CdSe (zinc blende): which share of Se replaced by S gives a density of 5.32 g/cm³, to within 0.04 g/cm³? Calculations with PBE+D3 in CP2K 2026.2 should answer this. The available settings are 0, 25, 50, 75 and 100 %. No runs are possible between or beyond them.

Run 1, at 75 %, gives 4.95 g/cm³. The value is too low, but a single run gives no direction. Tried 50 % next and got 5.15 g/cm³. The last two runs, joined by a straight line, meet the target at roughly 29 %. Using 25 %, the nearest available, gives 5.34 g/cm³. This is close enough to 5.32 g/cm³, so the search ends here, after three runs.

For reference, the full list of runs, in the sequence they were done:

```
share replaced (%)  density (g/cm³)
75                             4.95
50                             5.15
25                             5.34
```